The aim is to find the biaxial strain in the (001) plane that brings the strain normal to the plane of BaSrTi2O6 (Fm-3m) to 0.86 %, within a tolerance of 0.20 %. The calculations are carried out with MACE-MPA-0 in MACE. Calculations could be carried out only at the following settings: -2.4, -1.2, +1.2 and +2.4 %.

The first run, at −2.4 %, gave 1.91 %.

Since the value so far is too high and a crystal that is stretched in a plane usually gets thinner across it, the search continued with −1.2 %. This run gave 0.93 %. The target is thus met within the tolerance, and the search concludes.